Goal: find the strain along [010] under uniaxial stress at which BaNi2GeAs (C2/m) has a transverse strain of -0.775 %, give or take 0.090 %. Method: SevenNet-0 in SevenNet. Calculations were possible at -2, -1, +1 and +2 %, and at no other settings.

Run 1 at -2 % comes out at 0.893 %. The value so far is too high. Since a crystal that is stretched in one direction usually shrinks across it, the next run goes to +1 %, which gives -0.416 %.

The last two runs, joined by a straight line, hit the target at roughly +1.8 %. +2 % is the nearest setting I can use, and it gives -0.822 %. This one is inside the tolerance, and the search ends with three runs.